# Searching crystals of space group P-4m2 for a target density

Here the question is which of 14 crystals of space group P-4m2 gives a density of 5.26 g/cm³. A deviation of 0.09 g/cm³ is allowed. The density is calculated candidate by candidate, using PBE+D3 in VASP 6.6.1. Each candidate comes with a known mean atomic mass. The values are listed here.

<table>
<tr><th>candidate</th><th>mean atomic mass (u)</th></tr>
<tr><td>InAlSb2</td><td>96.33</td></tr>
<tr><td>In2AsN</td><td>79.64</td></tr>
<tr><td>AlBP2</td><td>24.93</td></tr>
<tr><td>Cs2Sn2Br3Cl3</td><td>84.93</td></tr>
<tr><td>GaAlP2</td><td>39.66</td></tr>
<tr><td>In2SbAs</td><td>106.58</td></tr>
<tr><td>Zn2TeS</td><td>72.60</td></tr>
<tr><td>SiGeSn2</td><td>84.53</td></tr>
<tr><td>Zn3CdTe2S2</td><td>78.48</td></tr>
<tr><td>GaInAs2</td><td>83.60</td></tr>
<tr><td>GaInSb2</td><td>107.02</td></tr>
<tr><td>AlInP2</td><td>50.94</td></tr>
<tr><td>GaAlN2</td><td>31.18</td></tr>
<tr><td>Al2SbP</td><td>51.67</td></tr>
</table>

For crystals of space group P-4m2, earlier results link two properties. When the mean atomic mass is higher, the density is mostly higher. The search follows this trend.

Zn2TeS is calculated first. The result is 5.08 g/cm³.

That is too low. So the next crystal should have a higher mean atomic mass. The choice is Zn3CdTe2S2, with a mean atomic mass of 78.48 u. It gives 5.21 g/cm³.

That is close enough to 5.26 g/cm³. So this crystal is the answer. It took two runs.